### Exercise: tuning the minimum direct gap of Sr2HfTiO6 (Fm-3m) through the biaxial strain in the (001) plane

We want the biaxial strain in the (001) plane at which Sr2HfTiO6 (Fm-3m) has a minimum direct gap of 2.34 eV. A deviation of up to 0.01 eV is acceptable. The calculations use PBE in GPAW. Only the settings 0, +0.8, +1.6 and +2.4 % are available for the calculations.

At 0 %, the calculation gives 2.51 eV. The first setting lies at the end of the range. Its value is too high. So the search continues on the one side that is left, with +1.6 %. This gives 2.39 eV.

The linear estimate is +2.27 %. Of the available settings, +2.4 % is nearest. It yields 2.34 eV. This is within the tolerance. The search ends here.